## Setting the density of In2AsP (P3m1) through the biaxial strain in the (0001) plane

This section finds the biaxial strain in the (0001) plane that gives In2AsP (P3m1) a density of 5.050 g/cm³. The tolerance is 0.010 g/cm³. PET-OMat-S calculations in UPET are used. The available settings are -1, 0, +1 and +2 %. No other settings can be run.

At +1 %, the first run gives 4.893 g/cm³. The current result is too low. It is known that stretching a crystal usually lowers its density. This points to 0 %, which gives 4.968 g/cm³. From a straight line through the last two points, the target lies at about -1.1 %. The run at -1 % gives 5.045 g/cm³. This lies within the tolerance. The search stops here, after three runs.